For TiWN2 (R-3m), the lattice parameter c should reach 15.1640 Å, within 0.0040 Å. The task is to find the pressure at which this happens. Each run is a PBE calculation in VASP. Runs are possible only at the following settings: 0, 1.5, 3 and 4.5 GPa.

A first run is made at 0 GPa. It gives 15.1969 Å. So far the result is too high. Since pressure usually shortens the lattice parameters, the next setting should be 1.5 GPa. The run with 1.5 GPa gives 15.1665 Å. This is within the tolerance. The search is complete.